# Tuning the band gap of Ga4As3P (Pc) by biaxial strain in the (010) plane

The aim was to find the biaxial strain in the (010) plane at which Ga4As3P (Pc) attained a band gap of 0.40 eV within 0.03 eV. Calculations were performed with PBEsol in GPAW 26.7.0. Only the settings 0, +1, +2 and +3 % were available for the calculations.

A first calculation was performed at +3 % and yielded 0.21 eV. Since the opening run at an outermost setting fell short of the target, the search continued on the one remaining side, with +1 %, which yielded 0.60 eV. A linear estimate from the last two runs placed the target near +2.0 %. The run at +2 %, the closest available setting, yielded 0.40 eV. With this value within the tolerance, the search ended.